The task was to find a crystal with a surface energy of 0.502 J/m², within 0.100 J/m², among 12 films that contain vanadium. Calculations used PBEsol in VASP, one crystal after another.

Earlier calculations gave the mean nearest-neighbour distance of each candidate. The table lists them.

```
candidate     crystal structure    film  mean nearest-neighbour distance (Å)
VS(001)                    Pnma   5.7 Å                                2.291
NbVO5(010)                   Cm   7.4 Å                                1.738
VRuO4(100)                 Cmmm   6.5 Å                                1.853
TiVSi4(110)                F222   4.0 Å                                2.484
NbVC2(11-20)              P-6m2   6.1 Å                                1.919
VW2CN2(010)                Amm2   8.5 Å                                2.075
Nb3V(100)                  Pmma   8.0 Å                                2.606
VRuSi(110)         half-Heusler  10.0 Å                                2.387
VNi2(010)                  Immm   5.3 Å                                2.459
LaVO4(110)             I4_1/amd  10.5 Å                                1.829
VWSi4(110)                 C2/m  11.7 Å                                2.519
VNiSi(110)         half-Heusler   9.6 Å                                2.299
```

We relied on a trend seen in films that contain vanadium. Where the mean nearest-neighbour distance was larger, the surface energy was mostly higher too. The next candidate was picked on that basis. First came VNiSi(110). Its surface energy was 2.179 J/m². That was too high. So a crystal with a smaller mean nearest-neighbour distance came next: NbVO5(010), with 1.738 Å. It gave 0.475 J/m². This was the crystal we were looking for. The search stopped.